Calculations with SCAN in VASP 6.6.1 were used to establish the biaxial strain in the (010) plane at which GaIn3As2P2 (Cm) attained a band gap of 0.326 eV, with a tolerance of 0.010 eV. Before the properties were calculated, each structure had been relaxed at the PBE level. The grid of settings comprised -1.6, -0.8, 0 and +1.6 % only.

The initial setting was +1.6 %, giving 0.000 eV. The starting run was made at the end of the available range, and its value was too low. Only settings on one side were left, and 0 % was tried next. It gave 0.180 eV. From the last two points, a linear estimate put the target at roughly -1.30 %. The closest setting, -1.6 %, was used next and gave 0.330 eV. This agreed with the target of 0.326 eV within the tolerance, and no more runs were needed after three runs.